Among 16 films that contain phosphorus, we calculate the electron affinity of one candidate at a time with r2SCAN in GPAW, looking for one within 0.05 eV of 3.54 eV. Before these calculations, the structures had been relaxed with PBEsol. The band gap of every candidate is known from previous calculations. Here they are:

| candidate | crystal structure | film | band gap (eV) |
|---|---|---|---|
| AlGa2As2P(100) | I-4m2 | 7.9 Å | 1.38 |
| BaLiGaP2(100) | I-4m2 | 7.9 Å | 0.15 |
| YInP2(110) | – | 8 Å, Y at the surface | 0.81 |
| GaInBP3(11-20) | P3m1 | 7.5 Å | 1.10 |
| Ga2InAs2P(11-20) | P3m1 | 6.1 Å | 0.63 |
| GaInP2(11-20) | R3m | 6.0 Å | 0.72 |
| Al2GaP3(010) | Imm2 | 17.4 Å | 1.46 |
| ZnGaPS(11-20) | R3m | 7.6 Å | 2.33 |
| Ba5P4(001) | Pnma | 8.4 Å | 1.05 |
| AlGa2P3(100) | I-4m2 | 5.8 Å | 0.68 |
| Ga5Sb2P3(110) | – | 10 Å, Sb at the surface | 0.15 |
| Al2GaAs2P(11-20) | P3m1 | 4.0 Å | 2.21 |
| GaIn4P5(100) | Imm2 | 4.1 Å | 2.01 |
| In3As2P(11-20) | P3m1 | 4.2 Å | 1.87 |
| AlGaBP3(010) | Imm2 | 7.2 Å | 0.44 |
| Al5As4P(100) | Imm2 | 8.0 Å | 1.53 |

Earlier results for films that contain phosphorus offer a useful guide: those with a larger band gap mostly have a smaller electron affinity. First up is AlGa2As2P(100), and its electron affinity is 4.10 eV. That is too high, so the next pick has a larger band gap: In3As2P(11-20), at 1.87 eV. It gives 3.52 eV. That settles it: this crystal is the one we were after.